**Which share of Te replaced by Se gives HfTeS (single layer) the wanted band gap**

This search looks for the share of Te replaced by Se at which the band gap of HfTeS (single layer) comes to 0.84 eV, within 0.04 eV, using PBE in GPAW. Only the settings 0, 33.3, 66.7 and 100 % are available for runs.

The first run, at 66.7 %, gives 0.56 eV. To find the direction after a result below the target, we run at 100 % and obtain 0.84 eV. This lies within the tolerance of the target, so the search ends here.